## Progress on adjusting strain along [110] under uniaxial stress to bring the volume per atom of TiZn3 (Cu3Au type) to a target value

At which strain along [110] under uniaxial stress does TiZn3 (Cu3Au type) reach a volume per atom of 15.228 Å³, within 0.008 Å³? We settle this with SevenNet-l3i5 calculations done in SevenNet 0.13.0. We can run the calculation at -1, 0, +1 and +2 %, but not at settings between these values.

The first run, at 0 %, gives 15.123 Å³. Our current value was too low. Physics helps here: stretching a crystal usually gives it more volume. That fixes the side of the next setting, +2 %, and the run there gave 15.227 Å³. This lies close enough to the target value of 15.228 Å³, so no further runs are needed.